**Finding the thickness of a film with (110) faces that gives AlAs (zinc blende) a chosen mean nearest-neighbour distance**

Here we search for the thickness of a film with (110) faces that gives AlAs (zinc blende) a mean nearest-neighbour distance of 2.464 Å, to within 0.002 Å. The calculations are done with PBE, using Quantum ESPRESSO 7.5. Before we look for an answer, keep in mind that calculations can only be run at a fixed set of settings, namely 4.1, 10.1, 16.2 and 22.3 Å.

Our first calculation is at 4.1 Å, and the result is 2.414 Å. With 16.2 Å, the next run gives 2.468 Å. We chose this setting because the first run, made at one end of the range, gave a value that was too low, which leaves only the settings on one side. Since the target is between what we found at 4.1 Å and at 16.2 Å, we next run at 10.1 Å, which sits between these settings. The result is 2.464 Å. Because this is within the tolerance, the search is finished after three runs.